I need the pressure at which In3Co4Au (P-6m2) has a lattice parameter c of 17.77 Å, with a tolerance of 0.02 Å. To find it I ran PBEsol calculations in the unnamed code at several settings. My runs are limited to 0, 2.5, 5 and 7.5 GPa.

My first setting was 0 GPa, which gives 18.04 Å. It is known that pressure usually shortens the lattice parameters. The value I have is too high, so I stepped to 2.5 GPa on the appropriate side and obtained 17.89 Å.

A straight line through the last two runs reaches the target at about 4.5 GPa. The nearest available setting is 5 GPa, which gives 17.76 Å. This value is acceptable, and I stopped the search.